Question: which of 12 crystals that contain lutetium has a formation energy of -2.53 eV/atom, within 0.10 eV/atom? We calculate the formation energy with PBEsol in VASP, one candidate at a time. Earlier calculations give the mean nearest-neighbour distance for each candidate, as follows.

| candidate | mean nearest-neighbour distance (Å) |
|---|---|
| NaLuPd6O8 (Pm-3) | 2.077 |
| LuScBiP (P2_1/m) | 2.737 |
| LaLuMgS4 (I4mm) | 2.482 |
| Lu2Sn2O7 (C2/m) | 1.992 |
| LuAl2BiO6 (Fm-3m) | 2.003 |
| LuScBiP (P2/m) | 2.767 |
| Lu3AlO6 (R-3) | 2.009 |
| BaLu2Ti (P-6m2) | 3.138 |
| LuPtBi (P-43m) | 2.840 |
| LuNi2Si2 (I4/mmm) | 2.408 |
| LaLu4Y3O12 (Pm) | 2.195 |
| CsLuCdSe3 (Cmcm) | 2.803 |

In earlier results for crystals that contain lutetium, mean nearest-neighbour distance and formation energy mostly rise together: a larger mean nearest-neighbour distance, a higher formation energy. That tells us where to look.

Starting with LuScBiP (P2/m), we get a formation energy of -1.11 eV/atom.

The result is above the target, so we move to a smaller mean nearest-neighbour distance. LuNi2Si2 has 2.408 Å and gives -0.89 eV/atom.

The rule of thumb fails for LuNi2Si2: its result moves away from the target. The mean nearest-neighbour distance is not the whole story, and we keep going. Since that is too high, we pick a crystal with a smaller mean nearest-neighbour distance, namely Lu2Sn2O7 at 1.992 Å. It gives -2.59 eV/atom.

That matches the target of -2.53 eV/atom, so this crystal is the one, found after three runs.